**Selecting from crystals of space group P4mm by elastic constant C11**

Among 12 crystals of space group P4mm, we look for an elastic constant C11 of 75 GPa, allowing 9 GPa. Candidates are calculated one after another with PET-OMat-S in UPET. For each candidate, the volume per atom is already known from earlier calculations:

<table>
<tr><th>candidate</th><th>volume per atom (Å³)</th></tr>
<tr><td>ScMnCoMo</td><td>14.37</td></tr>
<tr><td>KSbSO2</td><td>19.52</td></tr>
<tr><td>LaCeSb2Te2</td><td>30.59</td></tr>
<tr><td>HfNb5CN5</td><td>11.30</td></tr>
<tr><td>CaIn2Si2</td><td>28.47</td></tr>
<tr><td>NbAlNiCu</td><td>13.61</td></tr>
<tr><td>SrV2C2</td><td>17.13</td></tr>
<tr><td>Al4CoRh2Ru</td><td>13.07</td></tr>
<tr><td>TaAlCoNi</td><td>13.00</td></tr>
<tr><td>ZrInFeAu</td><td>18.65</td></tr>
<tr><td>CaAl2Si2</td><td>23.95</td></tr>
<tr><td>Fe4CoNi2Pt</td><td>12.16</td></tr>
</table>

For crystals of space group P4mm, earlier results suggest that the elastic constant C11 is mostly lower where the volume per atom is larger, and the search follows this trend.

1. The first candidate is Fe4CoNi2Pt, with an elastic constant C11 of 130 GPa.
2. The result is above the target. Next is ScMnCoMo, with a larger volume per atom of 14.37 Å³, giving 281 GPa.
3. The result for ScMnCoMo moved away from the target, against the rule of thumb, so the volume per atom is not all that counts. We continue the search. To bring the value down, the search moves to a larger volume per atom and takes CaAl2Si2 (23.95 Å³), which gives 81 GPa.

This crystal is the one we were looking for, and the search ends here after three runs.